The aim is to find which of 10 crystals that contain boron has a band gap of 1.21 eV, within 0.09 eV. The band gap is calculated for one candidate at a time with rev-vdW-DF2 in VASP. The candidates and their mean nearest-neighbour distances, taken from earlier calculations, are as follows.

```
candidate,mean nearest-neighbour distance (Å)
Al2B4P3N3 (Amm2),1.67
ScBN2 (Cmm2),1.60
AlB5As6 (Pm),2.11
Al3B5As8 (Pmm2),2.04
InB5N6 (Cm),1.51
AlB3N4 (Pm),1.54
AlB7N8 (Pmm2),1.48
GaB2N3 (Amm2),1.52
YGa2BN4 (P3m1),1.84
AlInBN3 (Cmcm),1.69
```

The choice was guided by a trend found in earlier results for crystals that contain boron: where the mean nearest-neighbour distance is larger, the band gap is mostly smaller. Starting with InB5N6, the calculated value is 2.31 eV. This result is too high, so a crystal with a larger mean nearest-neighbour distance is taken next: AlInBN3, with 1.69 Å. It gives 1.20 eV. This crystal is therefore the one sought.